This example asks at which biaxial strain in the (0001) plane the minimum direct gap of TiSiC2 (P3m1) equals 1.45 eV, to within 0.01 eV. We answer it by calculations in SIESTA with optB88-vdW. The crystal structures were relaxed beforehand with PBEsol, a different method from the one used for these values. Calculations are available only at the following settings: -1.5, 0, +1.5 and +3 %.

Our starting point is 0 %, which gives 1.38 eV.

This lies below the target. To learn which way the value moves, we add a run at +3 %, and it gives 1.45 eV. This lies close enough to the target, and we stop here.